Search over number of layers for the electron affinity of MoSe2 (P6_3/mmc)

The question is which number of layers brings the electron affinity of MoSe2 (P6_3/mmc) to 3.940 eV, within 0.020 eV. It is answered with PBE+D3(BJ) in VASP 6.6.1. The data set covers 1, 2, 3 and 5 layers and no other settings.

We start at 5 layers. This gives 4.102 eV. The first run used a setting at one end of the range. Its result was too high. Only settings on one side are left. The next run uses 3 layers and gives 4.038 eV. Moving further in the same direction, we run at 2 layers. This gives 3.946 eV. This is within the tolerance. The search ends here.

The table below lists all runs described above, in the order they were made.

```
layers,electron affinity (eV)
5,4.102
3,4.038
2,3.946
```